The question here: at what biaxial strain in the (10-10) plane does the mean nearest-neighbour distance of ZnCdTeSe (R3m) reach 2.545 Å, within 0.002 Å? We answer it with PBE calculations in the unnamed code. Calculations can be done at -3.6, -2.4, -1.2 and 0 % and at no other settings.

The first run, at 0 %, gives 2.581 Å.

We are too high at the moment. Recall that stretching a crystal usually moves its atoms apart. Following that, we try −2.4 % next, which gives 2.555 Å.

Drawing a straight line through the last two results, we expect the target at about −3.3 %. At −3.6 %, the nearest setting we can use, the result is 2.544 Å.

This lands close enough to 2.545 Å, and we stop.